For GeBiSbSe4 (I-4m2), the question is which pressure brings the lattice parameter c to 10.81 Å, within 0.02 Å. This is answered by calculations with PBEsol in VASP 6.6.1. Runs are limited to 0, 2, 4 and 8 GPa, and no intermediate settings are available.

We begin at 0 GPa, which gives 11.28 Å. Physically, pressure usually shortens the lattice parameters. As the value so far is too high, the next run was made with 2 GPa, which yields 11.14 Å. From the last two runs, a linear estimate puts the target at roughly 6.7 GPa. The run at 8 GPa, the nearest available setting, gives 10.80 Å. This lies within the tolerance, and the search is complete after three runs in total.

The runs described above are listed in the table below in the order in which they were carried out.

| pressure (GPa) | c (Å) |
|---|---|
| 0 | 11.28 |
| 2 | 11.14 |
| 8 | 10.80 |